Finding the biaxial strain in the (100) plane that gives W3N8 (Cmmm) the mean nearest-neighbour distance we want

Which biaxial strain in the (100) plane gives W3N8 (Cmmm) a mean nearest-neighbour distance of 1.961 Å, to within 0.001 Å? We find out by calculating with PBE in VASP. The settings we can actually compute are -1, -0.5, 0, +0.5 and +1 %, and that is the full list.

Our first try is at 0 %, and it comes out at 1.967 Å. Right now we are too high. Here the physics helps: stretching a crystal usually moves its atoms apart. That points us to -1 %, which gives 1.955 Å.

A straight line through our last two results says about -0.50 %. We pick -0.5 %, the setting nearest to it, and get 1.961 Å. We are within the tolerance now, so we can stop. In total it takes three runs.